### Biaxial strain in the (110) plane as a control on the band gap of CsAu (CsCl type)

Using PBEsol in Quantum ESPRESSO 7.5, we look for the biaxial strain in the (110) plane that brings the band gap of CsAu (CsCl type) to 0.71 eV, within 0.01 eV. The answer has to come from a fixed set of settings, because runs are possible only at -2.4, -1.2, 0, +1.2 and +2.4 %.

At 0 %, our first run yields 0.77 eV.

The value lies above the target. A single run gives no direction, so we add a second run at -1.2 %, which gives 0.74 eV.

A straight line through the last two runs reaches the target at about -2.4 %. The nearest available setting is -2.4 %, which gives 0.71 eV.

With this value inside the tolerance, the search is complete after three runs.